Looking for a target band gap among films with (110) faces that contain oxygen

Using LDA in Quantum ESPRESSO, we calculate the band gap of 13 films with (110) faces that contain oxygen one by one until one comes within 0.200 eV of 1.005 eV. Earlier calculations give the mean nearest-neighbour distance for each candidate:

| candidate | crystal structure | film | mean nearest-neighbour distance (Å) |
|---|---|---|---|
| Mg3Ni2O5(110) | – | 8 Å, Ni at the surface | 1.849 |
| Mg3Cd2O5(110) | – | 8 Å, Cd at the surface | 1.965 |
| NbBO4(110) | I4_1/amd | 4.4 Å | 1.566 |
| NiO(110) | – | 9 Å, Ni at the surface | 1.951 |
| MgO(110) | – | 8 Å, Mg at the surface | 1.908 |
| CsKO(110) | half-Heusler | 9.3 Å | 2.593 |
| HfSiO4(110) | I4_1/amd | 9.2 Å | 1.705 |
| TiO2(110) | P4_2/mnm | 6.4 Å | 1.835 |
| Cu3AgO2(110) | Cmce | 8.7 Å | 1.878 |
| CdNi2O3(110) | – | 9 Å, Cd at the surface | 1.951 |
| SiO2(110) | rutile | 5.9 Å | 1.688 |
| Mg3Cu2O5(110) | – | 8 Å, Cu at the surface | 1.866 |
| Si4SO7(110) | – | 12 Å, S at the surface | 1.634 |

Among films with (110) faces that contain oxygen, a larger mean nearest-neighbour distance has mostly gone together with a smaller band gap in earlier results, which helps guide the choice here.

1. First up is TiO2(110), with a band gap of 2.384 eV.
2. That is too high, so we pick a crystal with a larger mean nearest-neighbour distance next: Mg3Cd2O5(110), whose mean nearest-neighbour distance is 1.965 Å. It gives 0.886 eV.

The result falls inside the tolerance, so this crystal is the one we were after.